Calculations with PBE, carried out in VASP 6.6.1, are used to find the pressure at which Al6Co2Pt (P4/mmm) has a lattice parameter a of 4.113 Å, to within 0.004 Å. At settings other than 0, 2, 4, 6 and 8 GPa, no runs could be done.

The first run, at 0 GPa, gives 4.196 Å. The current result is too high, and pressure usually shortens the lattice parameters. This fixes the side on which the next setting is chosen. At 2 GPa the calculation gives 4.171 Å. A straight line fitted through the two latest points meets the target near 6.6 GPa. The closest setting available, 6 GPa, yields 4.125 Å. The last step went in the right direction but not far enough. The next run is at 8 GPa, further along, and gives 4.104 Å. No available setting meets the tolerance. The target of 4.113 Å lies between the results for the neighbouring settings 6 GPa and 8 GPa, of which 8 GPa comes closer, at 4.104 Å. A straight line through the two results reaches the target near 7.1 GPa.

The runs described above are listed below in the order in which they were carried out.

| pressure (GPa) | a (Å) |
|---|---|
| 0 | 4.196 |
| 2 | 4.171 |
| 6 | 4.125 |
| 8 | 4.104 |